**Selecting one of the crystals that contain silver by density**

Which of 12 crystals that contain silver has a density of 5.08 g/cm³, within 0.30 g/cm³? I calculated the density with PBE in the unnamed code, one candidate at a time. For all candidates, the mean atomic mass was known beforehand. It is listed here.

| candidate | structure | mean atomic mass (u) |
|---|---|---|
| Al8Cu2AgAu | C222 | 53.98 |
| LaAgO2 | I4_1/amd | 69.69 |
| AgW2 | Cmmm | 158.52 |
| KYAg8 | C2/m | 99.10 |
| CuAg2AuSn2 | P-3m1 | 118.95 |
| NaAg4Sb2 | R-3m | 99.71 |
| Na12In2CuAgO8 | Amm2 | 33.54 |
| Ag2SiO3 | Cmcm | 48.64 |
| CsAgO | I4/mmm | 85.59 |
| AgAuPd2 | C2/m | 129.42 |
| In4Ag | I4/mmm | 113.43 |
| AgO | P4_2/mmc | 61.93 |

Among crystals that contain silver, earlier results show that those with a higher mean atomic mass mostly have a higher density. I used this to guide the choice. My first calculation was for AgO. The result is 6.82 g/cm³. The result lies above the target, so the next candidate was Ag2SiO3, with a lower mean atomic mass of 48.64 u. Its result is 5.24 g/cm³. So this is the crystal that the search was meant to find, reached after two runs.